To find the share of N replaced by P at which HfTiN2 (P4/mmm) has a lattice parameter c of 4.4960 Å, within 0.0100 Å, a series of PET-OMat-S calculations was run in UPET. Only the settings 0, 6.25, 12.5 and 25 % were available for the runs.

We start at 12.5 %, where the calculation yields 4.5719 Å. The first value lies above the target, but with only one point the direction is unclear. A second run at 25 % gives 4.6694 Å.

A straight line through the last two runs reaches the target at about 2.8 %. The nearest available setting is 0 %, which gives 4.4123 Å. From the last two runs, a linear estimate puts the target at about 8.1 %. The closest setting available is 6.25 %, and there the result is 4.4933 Å. The value is close enough to the target, and the search ends after four runs.